At which pressure does the mean nearest-neighbour distance of MgAu (CsCl type) come to 2.7894 Å, within 0.0050 Å? Runs with PBE in SIESTA were made to find out. Only the settings 0, 4, 8 and 12 GPa were available for the runs.

A first run at 0 GPa gave 2.8639 Å.

The result up to this point was too high, and pressure usually brings the atoms closer together. The search therefore went on with 8 GPa, which gave 2.7906 Å. This was close enough to 2.7894 Å, and the search was closed after two runs.